Target: a density of 5.669 g/cm³, within 0.040 g/cm³, among 11 crystals of space group Pm. Candidates are run one by one with Stillinger-Weber in LAMMPS 22 Jul 2025. The mean atomic mass of each candidate is already known:

```
candidate     mean atomic mass (u)
Zn8Cd2TeSeS8                 60.55
Zn3CdSe4                     78.05
Zn8Te3Se2S3                  72.50
ZnCd3Se4                     89.81
Zn8Te3Se3S2                  75.43
Zn6Cd2TeSeS6                 63.50
ZnCd3Te2S2                   90.24
Zn2Cd4Se3S3                  76.12
Zn2CdHgSe3S                  89.09
Zn3Cd3Te4Se2                100.14
Zn3CdTe4                    102.37
```

Guide for crystals of space group Pm, from earlier results: a higher mean atomic mass mostly comes with a higher density.

First: Zn8Te3Se2S3, with a density of 5.033 g/cm³.

That is too low, so a crystal with a higher mean atomic mass is next: ZnCd3Se4, at 89.81 u. It gives 5.654 g/cm³.

This crystal is the one looked for, found after two runs.